## Which of the crystals that contain antimony comes closest to a target bulk modulus

Which of these 13 crystals that contain antimony has a bulk modulus of 70.4 GPa, give or take 1.0 GPa? One candidate at a time, PET-OMat-S+D3(BJ) calculations in UPET answer that. For each candidate, the volume per atom is available from earlier calculations:

| candidate | structure | volume per atom (Å³) |
|---|---|---|
| Ga4BiSb3 | Cm | 29.6 |
| Al2In3SbP4 | Cm | 24.7 |
| Ga2SbAs | P3m1 | 25.9 |
| In4SbAsP2 | Pm | 28.6 |
| MnBiSbTe4 | R3m | 30.0 |
| GaIn2SbAs2 | Cm | 28.6 |
| GaSb | zinc blende | 28.8 |
| ScSb3Te5Se | Pm | 30.3 |
| BiSbTe3 | R3m | 32.9 |
| BiSbSeS2 | R3m | 25.6 |
| TaNbSb2 | P1 | 20.8 |
| Ca3SbN | Pm-3m | 22.2 |
| AlGa2SbP2 | Cm | 22.7 |

The choice is guided by a trend seen in earlier results for crystals that contain antimony: a larger volume per atom mostly goes with a lower bulk modulus. The first candidate is Al2In3SbP4, and its bulk modulus comes out as 64.9 GPa. The value falls short, so the choice falls on AlGa2SbP2, which has a smaller volume per atom of 22.7 Å³. It gives 70.2 GPa. This crystal matches 70.4 GPa within tolerance, which ends the search.